The question here is at which strain along [010] under uniaxial stress the volume per atom of AlB2AsP2 (Imm2) reaches 14.86 Å³, within 0.02 Å³. Calculations with PBEsol in GPAW 26.7.0 are used to answer it. Within this work, runs are possible at -3, -2, -1 and 0 % and at no other settings.

First, 0 % is tried, giving 14.90 Å³. It is known that stretching a crystal usually gives it more volume. With the present value too high, the next run therefore uses -2 %, which yields 14.70 Å³.

The target lies between the results at -2 % and 0 %, so the next run is at -1 %, between the two. It gives 14.80 Å³. The search ends without a match. Between -1 % and 0 %, which are neighbours among the available settings, the result passes the target of 14.86 Å³, yet both values stay outside the tolerance. Of the two, 0 % comes closest, at 14.90 Å³, and linear interpolation places the target near -0.4 %.

In the table below, the runs described above appear in the order in which they were carried out.

```
strain (%)  volume per atom (Å³)
0                          14.90
-2                         14.70
-1                         14.80
```